The question for HfWO5 (Pmn2_1) is this: at which pressure does its density come to 7.41 g/cm³, within 0.03 g/cm³? Calculations with PBE in VASP will tell us. The only settings at which we can run the calculation are 0, 4, 8 and 16 GPa.

At 0 GPa, the first calculation gives a value of 7.22 g/cm³. To correct a value that is too low, we use the fact that pressure raises the density. It points to 8 GPa as the next setting, for which we find 7.56 g/cm³. If we draw a straight line through the last two results, it meets the target at roughly 4.5 GPa. We therefore run at 4 GPa, the closest setting available, and obtain 7.40 g/cm³. Since this is within the tolerance of the target, the search ends at this point.